Setting the biaxial strain in the (0001) plane so that LaLuY2O6 (P3m1) has the required density

Problem: at which biaxial strain in the (0001) plane does the density of LaLuY2O6 (P3m1) reach 7.004 g/cm³, to within 0.007 g/cm³? This is answered by calculations with MACE-MPA-0 in MACE 0.3.16. Calculations can only be run at the following settings: -2.25, -1.5, -0.75 and 0 %.

The first run, at 0 %, gives 6.862 g/cm³.

The current result is too low. Given that stretching a crystal usually lowers its density, -0.75 % is the sensible next choice, and it yields 6.905 g/cm³.

A straight line through the last two runs reaches the target at about -2.48 %. The nearest available setting is -2.25 %, which gives 7.001 g/cm³.

This falls within the tolerance, which ends the search.